Searching crystals of space group R-3 that contain germanium for a target elastic constant C11

Which of 8 crystals of space group R-3 that contain germanium reaches an elastic constant C11 of 116.9 GPa, to within 9.0 GPa? Candidates are calculated in turn with PET-OMAD-S in UPET 0.3.1. Earlier calculations give the mean nearest-neighbour distance of each candidate, listed in the table below.

```
candidate  mean nearest-neighbour distance (Å)
Li2WGeO6                                 1.906
MgGeO3                                   1.902
MgGeSe3                                  2.564
CdGeO3                                   1.955
MgGeS3                                   2.408
Ge                                       2.478
CaMgGe2O6                                1.940
ZnGeO3                                   1.902
```

Among crystals of space group R-3 that contain germanium, a larger mean nearest-neighbour distance mostly goes with a lower elastic constant C11, according to earlier results. The search uses this trend to pick the next candidate.

MgGeSe3 comes first and gives 103.3 GPa. Since the result falls short of the target, the next choice is Ge, whose mean nearest-neighbour distance of 2.478 Å is smaller. It yields 111.3 GPa. With this result the crystal sought is found, and no further candidates are examined.